Here is the search for a surface energy of 0.447 J/m², within 0.030 J/m², among 10 films with (101) faces that contain indium. Each candidate was calculated in turn with PET-OMat-S in UPET. I have listed the mean nearest-neighbour distance for every candidate below, as known from earlier calculations.

| candidate | crystal structure | film | mean nearest-neighbour distance (Å) |
|---|---|---|---|
| MgIn(101) | P4/mmm | 13.1 Å | 3.15 |
| La2InCu2(101) | P4/mbm | 7.1 Å | 2.78 |
| La2InNi2(101) | P4/mbm | 5.2 Å | 2.55 |
| In2Ni(101) | I4/mcm | 6.3 Å | 2.61 |
| In(101) | I4/mmm | 13.8 Å | 3.33 |
| AlIn(101) | P4/mmm | 12.9 Å | 2.97 |
| Cr2In(101) | I4/mmm | 8.6 Å | 2.51 |
| ZnIn2(101) | I4/mcm | 4.4 Å | 2.85 |
| InTe(101) | I4/mcm | 11.1 Å | 2.91 |
| KInTe2(101) | I4/mcm | 8.5 Å | 2.97 |

To choose, I relied on what earlier results show for films with (101) faces that contain indium: where the mean nearest-neighbour distance is larger, the surface energy is mostly lower.

1. First up was InTe(101), with a result of 0.280 J/m².
2. To bring the value up, I chose La2InCu2(101), with a smaller mean nearest-neighbour distance of 2.78 Å, and it gave 0.904 J/m².
3. A straight line through the last two results puts the target at a mean nearest-neighbour distance of about 2.88 Å. Of the candidates left, ZnIn2(101) comes nearest (2.85 Å), and it gave 0.455 J/m².

This one fits, and the search ended after three runs.